### Target volume per atom for ZrI4 (P2/c): search over the strain along [100] under uniaxial stress

This section finds the strain along [100] under uniaxial stress that gives ZrI4 (P2/c) a volume per atom of 40.01 Å³. The tolerance is 0.04 Å³. PBE+D3(BJ) calculations in VASP 6.6.1 are used. The choice of setting is limited to -2.4, -1.2, 0, +1.2 and +2.4 %.

First run: -1.2 %, giving 39.60 Å³. The current result is too low. It is known that stretching a crystal usually gives it more volume. This points to 0 %, which gives 39.80 Å³. From a straight line through the last two points, the target lies at about +1.3 %. The run at +1.2 % gives 40.04 Å³. This is within the tolerance, so the search ends.